### Finding the biaxial strain in the (100) plane that gives BaSn2PbO6 (Amm2) a chosen volume per atom

This section looks for the biaxial strain in the (100) plane at which the volume per atom of BaSn2PbO6 (Amm2) comes to 13.635 Å³ (to within 0.040 Å³). The calculations use r2SCAN in GPAW. Calculations can be run only at the following settings: -4.5, -3, -1.5 and 0 %.

The first run, at 0 %, gives 13.885 Å³.

The current value is too high. It is known that stretching a crystal usually gives it more volume, so the appropriate next step is -1.5 %, for which the value is 13.608 Å³.

That is close enough to the target to count, and the search ends here.

Between the runs, the value should equal 13.635 Å³ exactly at about -1.35 %, by interpolation.